The task is to determine the strain along [010] under uniaxial stress that brings the volume per atom of TiSiO4 (P2) to 15.511 Å³ within 0.010 Å³. All runs use r2SCAN in VASP. Only the settings 0, +0.75, +1.5 and +2.25 % can be run.

At 0 %, the first result is 15.407 Å³. The current value is too low. Since stretching a crystal usually gives it more volume, the next run uses +1.5 %. It gives 15.575 Å³. Drawing a straight line through the last two points puts the target near +0.93 %. The run at +0.75 %, the closest available setting, gives 15.508 Å³. This is within tolerance of the target, and the search ends.